## Setting the minimum direct gap of ZrTi3O8 (Pm) by biaxial strain in the (001) plane

At what biaxial strain in the (001) plane does the minimum direct gap of ZrTi3O8 (Pm) reach 4.92 eV, within 0.01 eV? Calculations with HSE06 in the unnamed code answer this. All crystal structures had been relaxed with r2SCAN before these calculations. Calculations can be done for -2.4, -1.6, -0.8 and 0 % and for no other setting.

Start at 0 %. This gives 4.81 eV. The result is too low, and the first run sat at the edge of the range. So only one direction is left. Running -0.8 % gives 4.87 eV.

Assuming a straight line through the last two runs, the target falls at about -1.47 %. The nearest setting, -1.6 %, gives 4.92 eV. With 4.92 eV, the run at -1.6 % meets the target of 4.92 eV. In total, three runs were needed.